Task: search 10 crystals of space group P4/mmm for a maximum zone-centre phonon frequency without LO shift of 351.22 cm⁻¹ within 20.00 cm⁻¹, running PET-OMat-S in UPET for one candidate at a time. Known beforehand is the mean atomic mass of every candidate:

```
candidate  mean atomic mass (u)
Fe3Pd2Pt                     96
Al5Cu3Pt2                    72
Sr2CrAuO4                    61
GaFe2Co                      60
NaVSO2                       28
Ca2TiSnO6                    34
Ta2MnFe                     118
CuPtTe2                     128
TiTaAl6                      49
La2VAlO6                     45
```

Guide: in earlier results for crystals of space group P4/mmm, the maximum zone-centre phonon frequency without LO shift is mostly lower where the mean atomic mass is higher.

1. First, Ca2TiSnO6. Its maximum zone-centre phonon frequency without LO shift comes out as 786.70 cm⁻¹.
2. Too high, so the next pick has a higher mean atomic mass: Ta2MnFe, 118 u, giving 254.21 cm⁻¹.
3. A linear estimate places the target at about 103 u in mean atomic mass. Of the remaining crystals, Fe3Pd2Pt (96 u) is nearest. Result: 241.33 cm⁻¹.
4. Fe3Pd2Pt goes the wrong way, contrary to the rule of thumb. So mean atomic mass is not the whole story. We go on. Since the value is too low, Al5Cu3Pt2 follows, its mean atomic mass being lower at 72 u. It yields 363.27 cm⁻¹.

This is the one looked for. It agrees with 351.22 cm⁻¹ within the tolerance.